## Searching crystals of space group Imm2 that contain silicon for a target longitudinal speed of sound

The aim is to find, among 9 crystals of space group Imm2 that contain silicon, a crystal whose longitudinal speed of sound comes to 6.3 km/s within 0.1 km/s. The longitudinal speed of sound of one candidate at a time is calculated with MACE-MPA-0 in MACE 0.3.16. Earlier calculations give the mean nearest-neighbour distance of each candidate, and these values are listed in the following table.

| candidate | mean nearest-neighbour distance (Å) |
|---|---|
| Zr2Si3O10 | 1.71 |
| Si2Ge3Sn | 2.45 |
| TiSi2GeO8 | 1.80 |
| CoNi2Si3Ge3 | 2.40 |
| Si5Sn | 2.41 |
| Mg2SiH2O5 | 1.47 |
| Mg2Zn2SiSnO8 | 1.90 |
| CoNi2SiGe5 | 2.43 |
| CoNiPdSi6 | 2.35 |

For crystals of space group Imm2 that contain silicon, earlier results show that the mean nearest-neighbour distance and the longitudinal speed of sound mostly move in opposite directions, with a larger mean nearest-neighbour distance usually meaning a lower longitudinal speed of sound. This pattern guided which candidates were tried. The search starts with TiSi2GeO8, whose longitudinal speed of sound comes out at 9.8 km/s. Since the value lies above the target, the search moves to a larger mean nearest-neighbour distance and takes Si2Ge3Sn (2.45 Å), which yields 4.8 km/s. A straight line through the last two results puts the target at a mean nearest-neighbour distance of about 2.26 Å. Of the candidates left, CoNiPdSi6 comes closest, with 2.35 Å, and gives 6.2 km/s. With this the search ended, since this crystal meets the target of 6.3 km/s, after three runs in total.